Among 11 crystals that contain gallium, we seek one with a mean nearest-neighbour distance of 2.4486 Å within 0.0300 Å. The mean nearest-neighbour distance is calculated for one candidate at a time with PET-MAD-S 1.6 in UPET.

The following table gives the known mean atomic mass for all candidates.

```
candidate   structure  mean atomic mass (u)
AlGaAg6F12       R-3m                  48.6
BaLiGaF6        P-31c                  36.4
GaCuTe2         I-42d                  97.1
Ga5InN6            Pm                  45.6
Al2GaBN4         P3m1                  23.8
V6GaSi           Pm-3                  50.4
Al3GaAs3P          Cm                  50.8
AlGa2SbAs2       Imm2                  73.0
Ga2InSb2As       P3m1                  95.5
LiGaSe2         I-42d                  58.7
AlGa3As2P2       Cmm2                  56.0
```

The choice of the next candidate is informed by earlier results for crystals that contain gallium, in which the mean nearest-neighbour distance tends to be larger where the mean atomic mass is higher.

The search starts with Ga5InN6, which gives 1.9559 Å.

With the result too low, AlGa2SbAs2 is selected for its higher mean atomic mass (73.0 u). Its calculated value is 2.5042 Å.

The value lies above the target. The next candidate, LiGaSe2, has a lower mean atomic mass of 58.7 u and gives 2.4500 Å.

This identifies the crystal sought, and no further candidates need to be examined.